Finding the crystal among crystals that contain sulfur with the wanted density

This search goes through 13 crystals that contain sulfur looking for a density of 4.31 g/cm³, within 0.20 g/cm³. We run rev-vdW-DF2 in VASP 6.6.1 on one candidate at a time.

Each candidate's mean atomic mass is known in advance, and the list is below.

```
candidate          mean atomic mass (u)
HfNbTe3S (P3m1)                     114
Sn2SO (P-4m2)                        71
SnS (zinc blende)                    75
CuS (wurtzite)                       48
MnSb2S4 (C2/m)                       61
NiPt3S4 (R3m)                        97
Ga4TeSe2S (P3m1)                     75
WMo3Te5S3 (Pm)                      100
W2Sn2Se7S (P3m1)                     99
CdSnP2S6 (R-3)                       49
Ga2Ge2S5 (P-3m1)                     49
TaPt3Se7S (P3m1)                    113
W2TeS3 (C2/m)                        99
```

Earlier results for crystals that contain sulfur show that those with a higher mean atomic mass mostly have a higher density. We use this to guide the choice.

First up is TaPt3Se7S, with a density of 8.78 g/cm³. That is too high, so we moved to a crystal with a lower mean atomic mass: MnSb2S4, at 61 u. It gives 4.46 g/cm³. With that, we have found the crystal we wanted, and no further candidates need checking.